I want the biaxial strain in the (010) plane at which Si2N2O (Cmc2_1) has a density of 2.872 g/cm³, to within 0.010 g/cm³. To find it, I run PET-OMat-S calculations in UPET 0.3.1. For the calculations, I am limited to -4.5, -3, -1.5 and 0 %.

At 0 % I obtain 2.736 g/cm³. So far the value is too low. From physics, stretching a crystal usually lowers its density. I therefore continue with -3 %, and the result is 2.870 g/cm³. That is close enough to the target of 2.872 g/cm³, and I stop.